**A search of crystals that contain sulfur for a prescribed volume per atom**

This entry searches 15 crystals that contain sulfur for a volume per atom of 24.17 Å³, allowing a deviation of 0.60 Å³. Each candidate is calculated separately with r2SCAN in VASP. The mean atomic mass is already known for each candidate and is listed below:

| candidate | structure | mean atomic mass (u) |
|---|---|---|
| TlAgS2 | P-4m2 | 94.1 |
| MgS | P6_3mc | 28.2 |
| BaS | rock salt | 84.7 |
| FeS2 | Pnnm | 40.0 |
| PbS2 | rutile | 90.4 |
| BeS | zinc blende | 20.5 |
| PbS2 | fluorite | 90.4 |
| Ca3S | Cu3Au type | 38.1 |
| BiS2N | R-3m | 71.8 |
| As2S | I4_1/amd | 60.6 |
| ZrS | rock salt | 61.6 |
| ZnS | R3m | 48.7 |
| MgS | P6_3/mmc | 28.2 |
| CdS | wurtzite | 72.2 |
| PbS | rock salt | 119.6 |

Earlier results for crystals that contain sulfur show that those with a higher mean atomic mass mostly have a larger volume per atom. This guides the choice of candidates.

The search begins with BeS. Its volume per atom is calculated to be 14.47 Å³. As the result falls short of the target, the next candidate should have a higher mean atomic mass. CdS, with 72.2 u, gives 25.50 Å³. The last two results, joined by a straight line, suggest a mean atomic mass of about 66.0 u. Among the candidates not yet calculated, ZrS (61.6 u) is closest. It gives 17.83 Å³. According to a linear estimate, a mean atomic mass of approximately 70.4 u should meet the target. The nearest of the remaining crystals is BiS2N, whose mean atomic mass is 71.8 u, and the calculation gives 17.88 Å³. The search is concluded with a negative result. According to the results so far and the rule applied, the mean atomic mass of the sought crystal ought to lie in the interval from 71.8 u to 72.2 u. Every untried candidate lies outside it. The closest value recorded is 25.50 Å³, for CdS.